**Finding the pressure that gives Al4Sb2AsP (Pm) a chosen minimum direct gap**

The pressure is varied until the minimum direct gap of Al4Sb2AsP (Pm) comes to 0.68 eV, within 0.01 eV. The runs use PBE+D3(BJ) in Quantum ESPRESSO. Before these calculations, the structures had been relaxed with PBE. Only 0, 1.5, 3 and 4.5 GPa are possible as settings for the runs.

At 0 GPa, the first value is 0.80 eV. The result of the first run, taken at an end of the available settings, is too high. This leaves the settings on one side only. With 1.5 GPa, the calculation gives 0.74 eV. By a linear estimate from the last two runs, the target lies at about 3.0 GPa. The next run uses the nearest setting, 3 GPa, and gives 0.68 eV. That lies within the tolerance around the target of 0.68 eV. The search stops here.